### Finding the pressure that gives ThRh2 (P6_3/mmc) the wanted lattice parameter a

The question here is at which pressure the lattice parameter a of ThRh2 (P6_3/mmc) reaches 4.691 Å, within 0.002 Å. I answer it with calculations using r2SCAN+SOC in the unnamed plane-wave code. For reference, the settings that can be run are 0, 1.5, 3, 4.5 and 6 GPa. Values in between cannot be computed directly.

The run at 0 GPa comes out at 4.705 Å.

The value so far is too high. Since pressure usually shortens the lattice parameters, the next run moves to 1.5 GPa, which gives 4.692 Å.

That is close enough to the target of 4.691 Å, and the search stops after two runs.